The question here is what biaxial strain in the (0001) plane brings the density of AlBN2 (P3m1) to 3.361 g/cm³, to within 0.009 g/cm³. Calculations with PBE in SIESTA answer it. Calculations were possible at -2.4, -1.6, -0.8 and 0 %, and at no other settings.

Run 1 at 0 % comes out at 3.247 g/cm³. Stretching a crystal usually lowers its density. Given that the value is too low, −1.6 % is the sensible next setting, and it gives 3.337 g/cm³. A straight line through the last two runs reaches the target at about −2.03 %. The nearest available setting is −2.4 %, which gives 3.383 g/cm³. Neither −2.4 % nor −1.6 % gets within the tolerance, although the target of 3.361 g/cm³ lies between their results and the two settings are neighbours. Closest result: 3.383 g/cm³, from −2.4 %. By linear interpolation the target corresponds to about −2.02 %.

All runs described above are collected in the table below, in run order.

```
strain (%)  density (g/cm³)
0                     3.247
−1.6                  3.337
−2.4                  3.383
```